### Searching crystals of space group Pm for a target volume per atom

We want to find, among 9 crystals of space group Pm, one with a volume per atom of 13.4 Å³ give or take 0.6 Å³. Each candidate is calculated in turn using VASP 6.6.1 with PBE.

To guide the choice, here is the known mean atomic mass of each candidate.

| candidate | mean atomic mass (u) |
|---|---|
| Mg3Cd5Te8 | 103.5 |
| CoRu3Si4 | 59.3 |
| KCuTe2H2 | 60.0 |
| ZnCd3Se3S | 83.9 |
| Ga3In3SbAs4P | 83.8 |
| CuAg2Sn | 99.5 |
| Ni3OsB4 | 51.2 |
| Al2Ga2AsP3 | 45.2 |
| Ni3RuSi2Ge2 | 59.8 |

For crystals of space group Pm, earlier calculations suggest that mean atomic mass and volume per atom tend to rise together. The choice of the next candidate follows this trend.

To begin, we calculate Ga3In3SbAs4P and obtain 27.1 Å³.

Above target. Going to a lower mean atomic mass, we calculate Ni3OsB4 (51.2 u) and get 8.6 Å³.

From the last two results, a linear estimate gives a mean atomic mass of about 59.7 u. Ni3RuSi2Ge2, at 59.8 u, is the closest remaining candidate, and the calculation gives 13.4 Å³.

Since the value is within the tolerance, this is the crystal the search was meant to find.